Goal: a band gap of 2.334 eV (tolerance 0.100 eV) for Sc2Br3F3 (R3), by adjusting the number of layers. Method: PBE+D3(BJ) in the unnamed code. Only the settings 1, 2, 3 and 5 layers are open to me for calculations.

Starting point: 1 layer, result 3.049 eV.

Because the first result was too high at the extreme setting, only one side of the range is left to search. I took 3 layers next and obtained 1.616 eV.

Since 1 layer and 3 layers bracket the target, I tried 2 layers, between them, and got 2.330 eV.

The result lies within the tolerance of the target, so no further runs are needed.

The following table gives each run I performed, in the order in which it was done.

| layers | band gap (eV) |
|---|---|
| 1 | 3.049 |
| 3 | 1.616 |
| 2 | 2.330 |